In this search, the setting that changes is the share of Se replaced by S, and the goal is a formation energy of -0.2928 eV/atom for SiGeSn2Se8 (single layer), within 0.0030 eV/atom. All runs use MACE-MPA-0 in MACE 0.3.16. Only the following settings can be computed: 0, 25, 50, 75 and 100 %.

At 0 %, the starting point, the result is -0.2688 eV/atom.

The first run already used a setting at one end of the available range, and its result came out too high. That leaves only settings on one side to try, so the next run uses 25 %. It gives -0.2910 eV/atom. This is close enough to the target of -0.2928 eV/atom, so the search stops after two runs.